Task: among 10 crystals of space group I-42m that contain tellurium, find one with a density of states near the Fermi level of 0.65 states/eV per atom ± 0.02 states/eV per atom. Candidates are calculated one by one with PBEsol in the unnamed code.

For every candidate the mean atomic mass is known beforehand. It is given below.

```
candidate   mean atomic mass (u)
Mn2GaAgTe4                  99.7
CdAu2SnTe4                 141.9
AlCu2AgTe4                  96.5
Ga2TlCuTe4                 114.7
CdAu2GeTe4                 136.2
Ga2InCuTe4                 103.5
AlNi2AgTe4                  95.3
Cu2HgPbTe4                 130.7
ZnAu2SnTe4                 136.1
Cu3SbTe4                   102.8
```

The selection was guided by earlier results for crystals of space group I-42m that contain tellurium, according to which those with a higher mean atomic mass mostly have a lower density of states near the Fermi level.

First run, AlCu2AgTe4: density of states near the Fermi level 0.61 states/eV per atom. Below target, hence a candidate with a lower mean atomic mass: AlNi2AgTe4 (mean atomic mass 95.3 u) gives 0.64 states/eV per atom. With this result the search ends, since this crystal is the one being looked for.